# Steering the mean nearest-neighbour distance of NiIrSiGe (Pm) with the biaxial strain in the (001) plane

This search looks for the biaxial strain in the (001) plane that gives NiIrSiGe (Pm) a mean nearest-neighbour distance of 2.3452 Å, within 0.0008 Å. Each run is a calculation with PBEsol in VASP. The calculations could be run only at -2.25, -1.5, -0.75 and 0 %.

The first run, at -2.25 %, gives 2.3394 Å. The value stands too low at this point. Because stretching a crystal usually moves its atoms apart, the right move is clear. The search goes to -0.75 %. There it finds 2.3470 Å. The runs at -2.25 % and -0.75 % bracket the target. A run at -1.5 %, in between, gives 2.3432 Å. Here the search comes up empty. The target of 2.3452 Å falls between the results of the neighbouring settings -1.5 % and -0.75 %. Neither one is close enough. -0.75 % comes nearest, with 2.3470 Å. Interpolating in a straight line suggests the target would be reached at about -1.11 %.